### The in-plane stress of Sr2NbRuO6 (I4/m) as a function of biaxial strain in the (001) plane

At which biaxial strain in the (001) plane the in-plane stress of Sr2NbRuO6 (I4/m) reaches 1.7 GPa, within 0.5 GPa, is determined below by a series of r2SCAN calculations in VASP 6.6.1. The available runs are restricted to the settings -1.6, -0.8, +0.8 and +1.6 %.

A first calculation at +1.6 % gives 4.1 GPa. As the current value is too high and more stretching needs more tensile stress, the search moves to -0.8 %. The result there is -2.6 GPa. From the last two runs, a linear estimate puts the target at approximately +0.74 %. The next run is therefore at +0.8 %, the nearest setting available, and gives 1.8 GPa. With this result the target of 1.7 GPa is met within the tolerance, and the search ends.